The aim of this series is to determine at which share of Al replaced by Si the volume per atom of AlRu (CsCl type) reaches 12.41 Å³, within 0.04 Å³. Calculations with PET-OMAD-S in UPET 0.3.1 are used to answer this. It should be noted that results can be obtained only at 0, 25, 50, 75 and 100 %.

The initial run was made at 50 % and produced 12.58 Å³. To determine the direction of change, given that the value is too high, a second run was made at 25 %. It produced 12.84 Å³.

On a straight-line estimate through the last two results, the target lies at about 66 %. The next run was therefore made at 75 %, the nearest possible setting, and gave 12.40 Å³. This lies within the tolerance of the target, and the search is concluded after three runs.

The following table records each of these runs in the sequence in which it was performed.

```
share replaced (%)	volume per atom (Å³)
50	12.58
25	12.84
75	12.40
```